Finding a crystal with the required surface energy among films that contain magnesium

Find which of 11 films that contain magnesium has a surface energy within 0.040 J/m² of 0.745 J/m². Each candidate is calculated in turn, using PBE in VASP.

Earlier calculations give the mean nearest-neighbour distance of each candidate, listed below.

```
candidate         crystal structure    film  mean nearest-neighbour distance (Å)
MgCdSeS(11-20)                 P3m1   6.3 Å                                2.487
Mg3Bi2(11-20)                 P-3m1   7.1 Å                                2.958
MgZn2HgO4(11-20)               P3m1   8.4 Å                                1.977
MgZnCdO3(11-20)                P3m1   8.4 Å                                1.981
MgB2(11-20)                  P6/mmm   7.7 Å                                1.929
Mg2Zn3O5(100)                  C2/m   6.8 Å                                2.039
MgTa2O6(100)               P4_2/mnm   4.8 Å                                1.893
Mg3Zn3Se5S(010)                  Cm   6.2 Å                                2.441
MgSnN2(11-20)                  P3m1   5.2 Å                                2.021
Mg2CuAgAs2(001)               P-4m2  13.3 Å                                2.726
CaMg2Sb2(0001)                P-3m1   7.6 Å                                2.885
```

For films that contain magnesium, earlier results show the surface energy is mostly lower where the mean nearest-neighbour distance is larger. That points the way. The first candidate is MgCdSeS(11-20). Its surface energy comes out at 0.370 J/m². Below target, so the next candidate has a smaller mean nearest-neighbour distance. This is Mg2Zn3O5(100), at 2.039 Å, giving 0.795 J/m². The result is too high, so a crystal with a larger mean nearest-neighbour distance comes next: Mg3Zn3Se5S(010), with a mean nearest-neighbour distance of 2.441 Å. It gives 0.391 J/m². Conclusion: the search, which took three runs, did not turn up a suitable crystal. By the guiding rule and the values obtained, the mean nearest-neighbour distance ought to lie between 2.039 Å and 2.441 Å. No untried candidate is in that range. The result nearest to it came from Mg2Zn3O5(100), at 0.795 J/m².